# Finding the strain along [0001] under uniaxial stress that gives CuI (wurtzite) a prescribed mean nearest-neighbour distance

At what strain along [0001] under uniaxial stress does the mean nearest-neighbour distance of CuI (wurtzite) come to 2.6004 Å? A result within 0.0008 Å is accepted, and each run is made with MS2 in GPAW 26.7.0. The settings at which a calculation may be performed are restricted to 0, +1, +2 and +3 %.

The search is begun at 0 %, where 2.5892 Å is found. The next setting is fixed by the observation that stretching a crystal usually moves its atoms apart. As the present value is too low, the run is made at +1 %. It gives 2.5949 Å. From a linear estimate based on the last two results, the target should be reached near +2.0 %. The run is therefore made at +2 %, the closest setting available, and 2.6009 Å is obtained. The required value, 2.6004 Å, is reproduced within the tolerance, and the search is concluded.